At what pressure does Ti2NiMo3 (Cm) have a density of 8.015 g/cm³, to within 0.010 g/cm³? I find out with calculations in CP2K 2026.2, using PBE. I can only run calculations at the following settings: 0, 1.5, 3 and 6 GPa.

Beginning with 0 GPa, I get 7.983 g/cm³.

I next try 1.5 GPa, because the current value is too low and pressure raises the density. The run gives 8.046 g/cm³.

No available setting meets the target. The neighbouring settings 0 GPa and 1.5 GPa give results on either side of 8.015 g/cm³, and neither is close enough. I report 1.5 GPa as the closest, with 8.046 g/cm³, and estimate by linear interpolation that the target would be reached at about 0.8 GPa.